The aim is to find, among 12 crystals that contain magnesium, a crystal with a band gap of 3.094 eV within 0.100 eV. Candidates are calculated one after another with PBEsol in Elk. The structures used here come from an earlier relaxation with r2SCAN. Each candidate is listed here with its mean atomic mass, which needs no new calculation.

```
candidate  structure  mean atomic mass (u)
Mg2SO         P4/mmm                    24
NaMgAs        P4/nmm                    41
MgTiPt2       P4/mmm                   116
MgF2          rutile                    21
MgAl2           Cmmm                    26
Mg2SnPBr3     P4/mmm                    63
Mg2AuAs      Heusler                    80
Mg3ZnTe4        Cmmm                    81
BaMg2AsP        P3m1                    58
MgCdHgSe3       P3m1                    96
MgSe       rock salt                    52
MgScZn2      Heusler                    50
```

For crystals that contain magnesium, earlier results suggest that the mean atomic mass and the band gap tend to move in opposite directions. Candidates with a higher mean atomic mass are therefore expected to have a smaller band gap.

First in line is Mg2SnPBr3, with a calculated value of 0.000 eV. Since the value is too low, we turn to MgF2, with a lower mean atomic mass of 21 u. The result is 7.029 eV. A linear estimate from the last two results places the target near a mean atomic mass of 45 u. The closest remaining candidate is NaMgAs (41 u), which yields 0.990 eV. Next comes MgAl2, whose mean atomic mass of 26 u is closest to the linear estimate of 34 u. Its result is 0.000 eV. Contrary to the rule of thumb, MgAl2 took the value further from the target. The mean atomic mass is clearly not all that counts, and the search continues. Since the value is too low, we turn to Mg2SO, with a lower mean atomic mass of 24 u. The result is 3.127 eV. With this result, the search has found its crystal after five runs.